Tuning the mean nearest-neighbour distance of GeSb2Se4 (I-4m2) through the pressure

To find the pressure at which GeSb2Se4 (I-4m2) attains a mean nearest-neighbour distance of 2.74 Å, within 0.01 Å, we performed a series of PBEsol calculations with VASP 6.6.1. Since runs are possible only at 0, 1.5, 3, 4.5 and 6 GPa, the answer is restricted to these values.

Starting at 0 GPa, we obtain 2.79 Å. It is known that pressure usually brings the atoms closer together. As the current result was too high, this pointed to 1.5 GPa as the next setting, and the run there gave 2.77 Å. The last step moved the value in the right direction but not far enough, so we continued to 4.5 GPa, which gives 2.72 Å. Drawing a straight line through the last two points suggests that the target is reached at roughly 3.3 GPa. At the nearest available setting, 3 GPa, the calculation yields 2.74 Å. The result is thus within the tolerance, and the search concluded after four runs in total.